# Picking a crystal by its minimum direct gap among crystals that contain oxygen

Here's the question. We have 12 crystals that contain oxygen. Which one has a minimum direct gap of 3.6 eV, within 0.1 eV? We calculate the minimum direct gap with r2SCAN+rVV10 in the unnamed plane-wave code, one candidate at a time. The table below shows the formation energy for each candidate. We have these from earlier calculations.

```
candidate  structure  formation energy (eV/atom)
SiSn2PbO8       Cmmm                       -1.89
Ba2ScTaO6      Fm-3m                       -3.58
Ba2InSbO6     P4/mmm                       -2.43
SiGe2SnO8       Cmm2                       -2.11
HfZn2SnO6         R3                       -2.31
ZnCdO2         P-4m2                       -1.40
CaSnO3           R-3                       -2.56
Sr2NbBiO6       Pmm2                       -2.60
MgNiO3           R-3                       -1.80
Ba2TiPbO6      Fm-3m                       -2.74
ZnMoO4          P2/c                       -2.03
YIn3O6            R3                       -2.38
```

In crystals that contain oxygen, earlier results link the two the other way round. A higher formation energy mostly means a smaller minimum direct gap. We let that steer the choice.

We start with YIn3O6. Its minimum direct gap comes out at 2.7 eV.

That's below the target. We go for a lower formation energy: Ba2TiPbO6, with -2.74 eV/atom. Result: 2.1 eV.

The result for Ba2TiPbO6 moved away from the target. That goes against the rule of thumb. So the formation energy isn't all that counts. We keep going. As the value falls short of the target, the next candidate is chosen with a lower formation energy. This is Ba2ScTaO6 (-3.58 eV/atom), which yields 3.6 eV.

This crystal fits. The search ends here.